The density of NiPtSiGe (Pm) is to be brought to 9.95 g/cm³, within 0.02 g/cm³, by choosing the biaxial strain in the (100) plane. PBE calculations in CP2K are used. Runs can be made at 0, +1, +2 and +3 % only.

At 0 %, the first result is 10.05 g/cm³. The last result was too high. In general, stretching a crystal usually lowers its density. This led to +2 % as the next setting, with a result of 9.83 g/cm³. A straight line through the last two runs reaches the target at about +0.9 %. The nearest available setting is +1 %. It gives 9.94 g/cm³. This is within the tolerance, and the search ended.